### Searching crystals of space group P4/mmm for a chosen volume per atom

The goal is a volume per atom of 18.664 Å³, with a tolerance of 1.000 Å³, among 10 crystals of space group P4/mmm. We work through them one by one with PBE+D3(BJ) calculations in VASP 6.6.1.

Here's the mean atomic mass of each candidate, known before we start.

```
candidate  mean atomic mass (u)
Rb3HI2                     85.2
CsPbI2Cl                  125.9
AgSn                      113.3
LiIn                       60.9
Cs3HI2                    108.9
Ga2Cu                      67.7
LiCuF2                     27.1
K3HI2                      62.0
Na3HI2                     54.0
MgPbF6                     43.2
```

For crystals of space group P4/mmm, the mean atomic mass and the volume per atom have mostly risen together in earlier results: a higher mean atomic mass, a larger volume per atom. That tells us where to look next.

First we calculate Cs3HI2. The result is 54.633 Å³. The result is above the target, so we pick a crystal with a lower mean atomic mass, namely LiCuF2 at 27.1 u, and get 10.531 Å³. The linear estimate says a mean atomic mass of about 42.2 u. The best match left is MgPbF6, with 43.2 u, and it comes out at 18.296 Å³. That's close enough to 18.664 Å³: MgPbF6 comes out at 18.296 Å³, and we needed three runs.